The task is to find, among 12 films with (110) faces, one whose ionisation energy is 4.7 eV, within 0.2 eV. Candidates are calculated one after another with LDA in SIESTA 5.4.2. The crystal structures had been relaxed with PBE before these calculations. From earlier calculations, the band gap of each candidate is already known:

| candidate | crystal structure | film | band gap (eV) |
|---|---|---|---|
| MgSnAs2(110) | I-42d | 6.5 Å | 0.490 |
| CuBS2(110) | I-42d | 7.1 Å | 1.485 |
| HfSiO4(110) | I4_1/amd | 4.7 Å | 3.751 |
| ZnBeO2(110) | I-42d | 7.6 Å | 2.692 |
| HfC(110) | zinc blende | 3.6 Å | 0.729 |
| In2Ge2O7(110) | C2/m | 5.3 Å | 1.320 |
| SiGe2Sn(110) | I-42d | 8.3 Å, H-capped | 0.985 |
| Sc4AlN5(110) | I4/mmm | 6.7 Å | 0.422 |
| SiC(110) | zinc blende | 12.4 Å, H-capped | 1.761 |
| ZrHfO4(110) | I4_1/a | 7.2 Å | 3.490 |
| ScAsO4(110) | I4_1/amd | 7.2 Å | 2.870 |
| MgHf2IN3(110) | P4/mmm | 4.5 Å | 0.902 |

The choice is guided by earlier results for films with (110) faces, where a larger band gap mostly went along with a higher ionisation energy.

First up is SiC(110), which gives 5.2 eV. That result is too high, so a crystal with a smaller band gap comes next: In2Ge2O7(110), whose band gap is 1.320 eV. It gives 7.6 eV. This step, to In2Ge2O7(110), went against the expected trend and away from the target. So the band gap is only part of the picture, and the search continues. As the result is too high, Sc4AlN5(110) was taken next because of its smaller band gap, 0.422 eV, and it gives 3.7 eV. Following a straight line through the last two points, we look for a band gap near 0.652 eV. That leads to HfC(110) (0.729 eV), with a result of 3.7 eV. Because the result is too low, SiGe2Sn(110) is calculated next. Its band gap of 0.985 eV is larger, and it yields 4.7 eV. The result is close enough to 4.7 eV, so we have found the crystal we were after.